Candidates with a given maximum atomic spin moment from crystals that contain selenium

For 13 crystals that contain selenium, the question is which one has a maximum atomic spin moment of 2.28 μB, give or take 0.10 μB. The maximum atomic spin moment of each candidate is calculated in turn with PBE in Quantum ESPRESSO.

Earlier calculations give the density of states near the Fermi level for every candidate, as listed here.

```
candidate           structure  DOS within 0.2 eV of the Fermi level (states/eV per atom)
FeCo2Se4                 C2/m                                                      0.575
CrTl2Ni3Se4             P-4m2                                                      0.928
TaVSe5                   I4mm                                                      0.567
MnCuSe2                  R-3m                                                      0.268
MnCrSe2                 P-3m1                                                      0.530
MnCrSe2                  Imm2                                                      0.529
MnCoTeSe                 P3m1                                                      0.869
TaV2MoSe6                  R3                                                      0.609
BaSrCrBiSe6             F-43m                                                      0.883
V2SeI2O                  P4mm                                                      0.899
CrSe                 wurtzite                                                      0.718
CrSe                NiAs type                                                      0.557
LaFeSe3      cubic perovskite                                                      0.969
```

Among crystals that contain selenium, a higher density of states near the Fermi level has mostly gone with a smaller maximum atomic spin moment in earlier results, and the search uses this as a guide. First in line is MnCuSe2, with a maximum atomic spin moment of 3.90 μB. With the result too high, FeCo2Se4 follows, having a higher density of states near the Fermi level of 0.575 states/eV per atom. It gives 2.25 μB. This is the crystal that was looked for, so the search ends here.